## The share of O replaced by S needed for a chosen density in CaTiO3 (I4/mcm)

For CaTiO3 (I4/mcm), which share of O replaced by S brings the density to 3.936 g/cm³, within 0.050 g/cm³? We calculate it with MACE-MPA-0, using MACE 0.3.16. The settings we can actually compute are 0, 16.7, 50, 83.3 and 100 %, and no others.

Run one, at 83.3 %: 3.095 g/cm³.

That is too low. One run does not tell us which way to go, so we try 50 % next and get 3.254 g/cm³.

That step went the right way but not far enough, so we go on to 16.7 %. It gives 3.316 g/cm³.

We moved toward the target but not far enough. The next run, at 0 %, gives 3.919 g/cm³.

The result matches 3.936 g/cm³ within the tolerance, which ends the search after four runs.